The band gap of WSe2 (single layer) is to be brought to 1.739 eV, within 0.020 eV, by adjusting the biaxial strain in its plane. All runs use GFN1-xTB in tblite. Only the settings 0, +1, +2 and +3 % are accessible to the calculations.

Starting at 0 %, the value obtained is 2.040 eV. An extreme setting was used for the first run, and the resulting value exceeded the target. The remaining settings all lie on one side of it. Of these, +2 % came next and gave 1.745 eV. The target is thereby reached within the tolerance, which ends the search after a total of two runs.